# Crystals of space group R3 that contain oxygen: identification of a crystal with a specified volume per atom

The search covers 16 crystals of space group R3 that contain oxygen, with the aim of finding a volume per atom of 9.3 Å³ (tolerance 0.2 Å³). Candidates were calculated one after another with r2SCAN in VASP 6.6.1.

For all candidates, the mean atomic mass is already known and is given in the following table.

| candidate | mean atomic mass (u) |
|---|---|
| Fe3SeO6 | 34 |
| ZnCdSi2O6 | 33 |
| CsCdN3O6 | 35 |
| Na2TaNbO6 | 42 |
| Li2ZrSO6 | 23 |
| ZnCuSn2O6 | 46 |
| MgCdGeSnO6 | 42 |
| Li2ZrSeO6 | 28 |
| Al3InO6 | 29 |
| Ti3CuAgP6TeO24 | 28 |
| ScAlSnPbO6 | 49 |
| TaV2MoO6 | 47 |
| MgCdSn2O6 | 47 |
| LaLuScAlO6 | 48 |
| Li2ZrTeO6 | 33 |
| La2LuInO6 | 66 |

Among crystals of space group R3 that contain oxygen, a higher mean atomic mass has mostly gone with a larger volume per atom in earlier results, and the selection was made accordingly. Starting with CsCdN3O6, the volume per atom comes out as 14.7 Å³. Since the value exceeds the target, Li2ZrSO6 was taken next because of its lower mean atomic mass of 23 u. The result is 9.2 Å³. With this result within the tolerance, the search is complete. It required two runs.